Calculations with UPET at the PET-OMat-S level were used to find the biaxial strain in the (0001) plane for which the volume per atom of Co7Ir (P-6m2) lies within 0.1 Å³ of 12.0 Å³. Only a fixed set of settings could be run, namely -1.5, 0, +1.5 and +3 %.

The first run, at 0 %, gave 11.5 Å³. The last result was too low, and because stretching a crystal usually gives it more volume, the following run used +3 %. It returned 12.0 Å³. The result meets the target of 12.0 Å³ within the tolerance, which ended the search after two runs.